Which of 10 crystals that contain lanthanum has a Debye temperature of 152 K, within 20 K? We answer this by calculating one candidate at a time with PBE in Quantum ESPRESSO. Earlier calculations already give the mean nearest-neighbour distance for every candidate. These values are collected in the following table.

| candidate | structure | mean nearest-neighbour distance (Å) |
|---|---|---|
| La4PS3 | Pm-3m | 2.962 |
| LaSc2AlN4 | P2/m | 2.203 |
| La2AlBiO6 | R-3 | 2.087 |
| LaClO | P4/nmm | 2.662 |
| LaTl3 | Cu3Au type | 3.466 |
| LaGaO3 | cubic perovskite | 2.117 |
| LaLuSO2 | P3m1 | 2.226 |
| NaLaO2 | I4_1/amd | 2.441 |
| RbKLa2Te4 | C2/m | 3.348 |
| NaLaPI | P4/mmm | 3.024 |

The choice is guided by earlier results for crystals that contain lanthanum. In those, crystals with a larger mean nearest-neighbour distance mostly show a lower Debye temperature. We begin with NaLaPI. Result: 246 K. Too high. The next candidate should have a larger mean nearest-neighbour distance, so we take RbKLa2Te4, whose mean nearest-neighbour distance is 3.348 Å. Result: 166 K. The search is complete: this is the crystal we were after, found after two runs.